### A target volume per atom among crystals of space group Pmm2

Among 14 crystals of space group Pmm2, we search for one whose volume per atom is 13.390 Å³ within 0.300 Å³. The candidates are calculated one by one with r2SCAN+rVV10, using the unnamed code. The mean atomic mass is known beforehand for all candidates and is given in the following table.

| candidate | mean atomic mass (u) |
|---|---|
| NbWSe3S | 90.95 |
| BaZr2PbO6 | 62.30 |
| MgGe4SnO6 | 44.13 |
| ZrSn2Pb3O9 | 72.95 |
| BaSrTi2O6 | 41.67 |
| Si7C9 | 19.04 |
| CaZr2PbO6 | 52.57 |
| ZrTi2Pb3O9 | 63.50 |
| CuSn3O4 | 60.46 |
| Pb6Te3Se2S | 151.33 |
| Sr2TaBiO6 | 66.12 |
| NbSn2BiO6 | 63.53 |
| SrZr2PbO6 | 57.33 |
| Si2GeC | 35.20 |

Earlier results suggest a useful rule for crystals of space group Pmm2: those with a higher mean atomic mass mostly have a larger volume per atom. The search followed this rule.

For BaZr2PbO6, the first candidate, the calculated volume per atom is 14.645 Å³. Since the value is too high, the next choice is CaZr2PbO6, with a lower mean atomic mass of 52.57 u. Its result is 14.235 Å³. The next candidate is chosen with a straight line through the last two results, which meets the target at a mean atomic mass of about 32.52 u. This is closest to Si2GeC (35.20 u), which gives 15.441 Å³. Si2GeC did not behave as the rule of thumb predicts, so the mean atomic mass is not all that counts. The search continues from here. To bring the value down, we take Si7C9, which has a lower mean atomic mass (19.04 u). This gives 13.266 Å³. This crystal is the one the search was after. Finding it took four runs in total.